Among 8 crystals of space group Cm that contain oxygen, a crystal with a mean nearest-neighbour distance of 2.34 Å, within 0.02 Å, is sought. Candidates are calculated one after the other with r2SCAN+D4 in the unnamed plane-wave code. The following table gives the mean atomic mass, already known, for each candidate.

```
candidate    mean atomic mass (u)
Zn2AlAgS3O                   47.2
Zn2AlAgSO3                   43.2
Ba4Cu2Se3O3                  80.1
AlGaIn2O6                    42.2
Ba4Cu2S3O3                   68.4
AlIn3O6                      46.7
AlGa2InO6                    37.7
AlGa3O6                      33.2
```

The selection is guided by a trend seen in earlier results for crystals of space group Cm that contain oxygen: where the mean atomic mass is higher, the mean nearest-neighbour distance is mostly larger as well. A first calculation was made for AlGa2InO6, giving 1.87 Å. Since the result was too low, Ba4Cu2Se3O3 was chosen next for its higher mean atomic mass of 80.1 u. A value of 2.34 Å was obtained. The result matches the target, 2.34 Å, and this crystal is accepted. The search is completed after two runs.